For NiPtSi2 (Pmc2_1), we search for the biaxial strain in the (100) plane that gives a strain normal to the plane of -2.954 % within 0.400 %. The runs use PBE in VASP 6.6.1. Calculations are available only at -3, -1.5, +1.5 and +3 %.

We start at +1.5 %. This gives -1.658 %. So far the value is too high. The next setting is +3 %, chosen because a crystal that is stretched in a plane usually gets thinner across it. It gives -3.713 %. Results for +1.5 % and +3 % enclose the target of -2.954 %. These settings are neighbours, and both miss the tolerance. The best result is -3.713 %, for +3 %. Interpolating linearly gives an estimate of about +2.4 %.